## Effect of biaxial strain in the (0001) plane on the band gap of CaMg2As2 (P-3m1)

Calculations with HSE06@PBE in GPAW 26.7.0 were run to find the biaxial strain in the (0001) plane that brings the band gap of CaMg2As2 (P-3m1) to 1.94 eV, within 0.01 eV. The crystal structures were relaxed with PBEsol before these calculations. Runs are restricted to -0.8, 0, +0.8 and +1.6 %, and no intermediate settings can be computed.

At -0.8 %, the first run gives 2.01 eV.

Because the opening run already used the outermost setting and came out too high, the search could move in one direction only. The next run used +0.8 %, with the result 1.86 eV.

The last two runs, joined by a straight line, point to about -0.05 %. Taking the nearest setting, 0 %, gives 1.94 eV.

The target of 1.94 eV is met within the tolerance, and no further runs are needed.